## Finding the strain along [1-100] under uniaxial stress that gives FeNi2Pt (P-6m2) a chosen transverse strain

For FeNi2Pt (P-6m2), the strain along [1-100] under uniaxial stress is varied until the transverse strain reaches 0.4 % within 0.1 %, with each run calculated by PBE in VASP. The choice is limited to -2.4, -1.2, +1.2 and +2.4 %, because runs were possible only at these settings.

We start at +2.4 %, which gives -0.7 %. Up to this point the value was too low. It is known that a crystal that is stretched in one direction usually shrinks across it, so the search moved to +1.2 % and obtained -0.3 %. A linear estimate based on the last two runs points to about -0.9 %. We therefore run at -1.2 %, the closest available setting, and obtain 0.4 %. The result lies close enough to 0.4 % to count as a match, and the search stopped here.